The question is simple to state: what strain along [001] under uniaxial stress gives CuAg (P2_1/m) a uniaxial stress of −1.2 GPa, to within 0.1 GPa? Calculations with r2SCAN in VASP provide the answer. I can only run the calculation at the following settings: -1.5, -0.75, +0.75 and +1.5 %.

At +0.75 % the calculation gives 0.7 GPa. My result is too high at this point. Since more stretching needs more tensile stress, the next setting should be −0.75 %. It gives −0.7 GPa. Fitting a straight line through the two latest runs, I estimate −1.29 %. At −1.5 %, the closest setting available, the value is −1.2 GPa. This is within the tolerance, so the search ends here.